## The strain along [010] under uniaxial stress at which Ga3P2N (Cc) reaches a target minimum direct gap

The question is which strain along [010] under uniaxial stress gives Ga3P2N (Cc) a minimum direct gap of 0.966 eV, within 0.004 eV. It is answered by calculations with PBE, carried out in Quantum ESPRESSO. Calculations are available only at the following settings: -2.4, -1.6, -0.8 and 0 %.

The search begins at 0 %, which gives 0.905 eV.

The first run was made at a setting at one end of the range, and its value was too low, so only settings on one side remain. The next run therefore uses -1.6 %, which gives 0.964 eV. As this falls within the tolerance, the search is complete.